## Finding the strain along [1-100] under uniaxial stress that gives AlP (wurtzite) a target band gap

Which strain along [1-100] under uniaxial stress brings the band gap of AlP (wurtzite) to 1.87 eV, give or take 0.01 eV? The answer comes from PBE+D4 calculations in VASP. These calculations start from structures that had already been relaxed with PBE. The data set covers 0, +1, +2 and +3 % and no intermediate settings.

First, at 0 %: 1.96 eV. With the first run at an extreme setting and a result above the target, there is no room to go further out. The search continues with +2 % and obtains 1.78 eV. Following a straight line through the last two points, the target should be reached near +1.0 %. At +1 %, the closest available setting, the result is 1.87 eV. That result is close enough to 1.87 eV, and the search stops after three runs.